Matching a wanted maximum zone-centre phonon frequency without LO shift across crystals that contain silicon

Among 11 crystals that contain silicon, we look for one with a maximum zone-centre phonon frequency without LO shift of 373.0 cm⁻¹, to within 20.0 cm⁻¹. Candidates are calculated one after another with MACE-MPA-0 in MACE 0.3.16.

Earlier calculations give the mean nearest-neighbour distance of each candidate:

```
candidate   structure  mean nearest-neighbour distance (Å)
NbSi4SnC4        Imm2                               2.0249
CeCo2SiGe        I4mm                               2.4594
Hf2TaNbSi4       Pmmm                               2.6273
Ir3RuSi3Ge         R3                               2.5067
Si4SnC5           I-4                               1.9281
Ni2PdSi3         P4mm                               2.3603
Si5Ge4C          Imm2                               2.2185
TiRuSi4          R-3m                               2.4628
TiSiSn2O8        Cmm2                               1.8962
CaHfSi2          Amm2                               2.6326
Ta10Si3Ge3       Fmm2                               2.6030
```

Guide for the search: in earlier results for crystals that contain silicon, a larger mean nearest-neighbour distance mostly came with a lower maximum zone-centre phonon frequency without LO shift.

1. For the first candidate, CaHfSi2, the result is 347.8 cm⁻¹.
2. Too low, so we move to a smaller mean nearest-neighbour distance. For Ta10Si3Ge3, with 2.6030 Å, the result is 412.4 cm⁻¹.
3. Above the target: the next choice is Hf2TaNbSi4, with a larger mean nearest-neighbour distance of 2.6273 Å, giving 372.9 cm⁻¹.

Its value matches the target of 373.0 cm⁻¹ within the tolerance, so this is the crystal we were looking for.